Which of 10 crystals of four elements has an effective hole mass of 2.00 mₑ within 0.07 mₑ? Candidates are calculated one at a time with PBE in SIESTA 5.4.2. The geometries used here come from an earlier relaxation with PBEsol.

Band gap for each candidate, from earlier calculations:

```
candidate,structure,band gap (eV)
Zr2HfGeO8,Pmmm,1.3
Sc4PdPt3Sb4,P-43m,0.5
BaCdAsF,P4/nmm,1.1
RbMg4ScAs4,P2/m,0.4
LiAgBrCl,P3m1,2.4
YSc3GaN5,Cm,0.4
Zn2In2CdO6,R3m,0.3
Li2NbBiO6,R-3,1.4
Zr2WMoO10,Cm,0.7
ScGa2InO6,P-3m1,2.2
```

Among crystals of four elements, band gap and effective hole mass mostly rise together in earlier results: a larger band gap goes with a larger effective hole mass. The search uses this.

1. The search starts with Sc4PdPt3Sb4, which gives 0.27 mₑ.
2. The result is below the target, so the next candidate has a larger band gap: ScGa2InO6, at 2.2 eV. It gives 2.12 mₑ.
3. To bring the value down, a crystal with a smaller band gap is taken: Li2NbBiO6, at 1.4 eV. Its result is 2.13 mₑ.
4. Contrary to expectation, the result for Li2NbBiO6 moved away from the target. This shows that the band gap does not account for everything. The search continues from here. To bring the value down, a crystal with a smaller band gap is taken: Zr2HfGeO8, at 1.3 eV. Its result is 2.04 mₑ.

This crystal satisfies the requirement, so no further candidates are checked. Total: four runs.